Using PET-OMAD-S in UPET, we searched for the biaxial strain in the (001) plane that brings the density of BaCdSb2 (I4/mmm) to 6.90 g/cm³, with a tolerance of 0.02 g/cm³. The calculations could only be carried out at -4.5, -3, -1.5 and 0 %, so the answer has to be read from these settings.

The first run, at 0 %, gave 6.67 g/cm³.
The value obtained so far was too low, and since stretching a crystal usually lowers its density, the search moved to -3 %, which gave 6.90 g/cm³.
This lies within the tolerance, so the search ended here after two runs.